# Which volume per atom gives the target pressure in NbC (rock salt)

Runs in VASP 6.6.1 with PBE+D4 are used to find the volume per atom at which the pressure of NbC (rock salt) comes to -2.7 GPa, to within 1.0 GPa. Runs are possible only at 10.862, 11.084, 11.304 and 11.527 Å³.

The search begins at 10.862 Å³, which gives 5.9 GPa. So far the result is too high. It is known that a smaller volume means a higher pressure. The search therefore moves to 11.304 Å³, which gives -6.5 GPa. A straight line through the two latest points meets the target at roughly 11.17 Å³. Next is 11.084 Å³, the nearest available, giving -0.6 GPa. No setting meets the tolerance. The target of -2.7 GPa lies between the results for 11.084 Å³ and 11.304 Å³, which are neighbouring settings, but neither is close enough. The nearer is 11.084 Å³, at -0.6 GPa. A straight line between the two results reaches -2.7 GPa at about 11.16 Å³.